# Matching a set minimum direct gap: survey of crystals that contain cadmium

This memo sets out a search among 12 crystals that contain cadmium for a minimum direct gap of 2.810 eV within 0.200 eV, calculating one candidate at a time with HSE06@PBE in GPAW 26.7.0. The geometries used here are those obtained from an earlier relaxation with PBEsol.

The candidates and their known mean atomic masses are listed below.

```
candidate,structure,mean atomic mass (u)
Ga3InCd2O8,R-3m,48.34
BaCdF4,R-3m,54.29
MgCdSe2,Pmn2_1,73.66
Mg2ZnCdTe4,Pm,92.10
Sr3CdF8,C2/m,43.94
Mg2ZnCdSe4,Pm,67.79
CdPtF6,R-3,52.68
ZnCd3S4,Cmmm,66.36
Zn3CdS4,Pm,54.60
Mg2ZnCdO4,Amm2,36.30
CdSnTe2,P-4m2,121.58
Mg2ZnCdS4,Pm,44.33
```

In crystals that contain cadmium, earlier calculations show the minimum direct gap tending to be smaller when the mean atomic mass is higher. Candidates are chosen with this in mind.

First candidate: MgCdSe2, giving a minimum direct gap of 2.305 eV.

Next comes Mg2ZnCdSe4, chosen for its lower mean atomic mass of 67.79 u because the last result was too low, and it yields 2.356 eV.

The value falls short of the target. We therefore moved to ZnCd3S4, whose mean atomic mass is lower at 66.36 u, and obtained 1.129 eV.

ZnCd3S4 departs from the rule of thumb, its result lying further from the target, so the mean atomic mass alone is an imperfect guide. Next comes Sr3CdF8, chosen for its lower mean atomic mass of 43.94 u because the last result was too low, and it yields 7.160 eV.

The straight line through the two latest results meets the target at a mean atomic mass of about 60.11 u. Among the remaining crystals Zn3CdS4, with 54.60 u, is closest, and its result is 2.908 eV.

That identifies the crystal sought. The search is complete after five runs.